# Choosing among crystals that contain zinc by density

Among 8 crystals that contain zinc, which one has a density of 4.3 g/cm³, to within 0.1 g/cm³? Each candidate is calculated in turn with PET-MAD-S 1.6+D3(BJ), using UPET 0.3.1. For every candidate, the mean atomic mass is already known and is given in the following table.

```
candidate      structure  mean atomic mass (u)
Mg3ZnO4            Pm-3m                  25.3
Zn2GeSe2S2          Fmm2                  60.8
Li3Zn2SbO6          C2/m                  30.8
ZnCdO2            Pmc2_1                  52.4
Mg3ZnSi2Ge2N8         P1                  28.2
ZnHgSeS              R3m                  94.3
Zn2AsBr               P2                  71.4
MgZnO2            P4/mmm                  30.4
```

To guide the choice, we rely on earlier results for crystals that contain zinc: where the mean atomic mass is higher, the density is mostly higher as well.

For ZnHgSeS, the first candidate, the calculated density is 6.6 g/cm³.

Too high. A lower mean atomic mass should help, so Mg3ZnSi2Ge2N8 is next, with a mean atomic mass of 28.2 u. It gives 4.3 g/cm³.

That matches the target of 4.3 g/cm³ within the tolerance, and the search is complete after two runs.